## CdH2O2 (P-3m1): adjusting biaxial strain in the (0001) plane to obtain a required band gap

For CdH2O2 (P-3m1), the question is which biaxial strain in the (0001) plane yields a band gap of 3.330 eV, within 0.008 eV. The answer is sought through G0W0@PBE calculations performed with VASP. The structures used here are those obtained from an earlier relaxation with PBE+D3(BJ). The runs were restricted to -2.4, -1.6, -0.8 and 0 %, and no other settings can be evaluated.

The first run, at 0 %, gives 3.275 eV. An extreme setting was used for the first run, and the resulting value fell short of the target. The remaining settings all lie on one side of it. Of these, −0.8 % came next and gave 3.332 eV. This lies within the tolerance, and the search ends here. Interpolation between the calculated points gives about −0.772 % for a value of exactly 3.330 eV.